# Setting the Drude plasma energy of Au (fcc) through the pressure

At what pressure does the Drude plasma energy of Au (fcc) come to 8.980 eV, within 0.009 eV? The runs below, done with PBE in FLEUR, answer this. The relaxation of the structures was done separately, with PBEsol, before these calculations. I should say that runs are possible at 0, 2, 4 and 8 GPa and at nothing in between.

Starting at 4 GPa, the result was 9.078 eV.

That is too high, and from one run alone it isn't clear which way to go, so the second run was at 8 GPa. It gave 9.165 eV.

A linear estimate from the last two runs gives about -0.5 GPa. The next run was therefore at 0 GPa, the nearest available setting, with a result of 8.980 eV.

That meets the target within the tolerance, so there was no need to go further. In all, the search used three runs.